### Search for a wanted transverse speed of sound among crystals of space group Pm-3m

Which of 12 crystals of space group Pm-3m has a transverse speed of sound of 2.19 km/s, within 0.06 km/s? To answer this, the transverse speed of sound is calculated with MACE-MPA-0 in MACE for one candidate after another. The table below lists the mean atomic mass of each candidate, which is already known.

```
candidate  mean atomic mass (u)
Sr3SiO                       61
Cr4CN3                       33
Li8Se3S                      27
Ba4S3O                       83
Zn3PbTe4                    114
La3InN                      109
Sc3PbB                       71
MgCd3O4                      53
Ca3GaO                       41
Nb15Sn                       95
LaNd3S4                      87
MnZn3O4                      39
```

Earlier results for crystals of space group Pm-3m show that those with a higher mean atomic mass mostly have a lower transverse speed of sound. This guides the choice of candidates.

We start with LaNd3S4, which gives 2.55 km/s.

This is too high, so the next candidate has a higher mean atomic mass: La3InN, whose mean atomic mass is 109 u. It gives 2.20 km/s.

The search ends with La3InN, whose value of 2.20 km/s meets the target after two runs.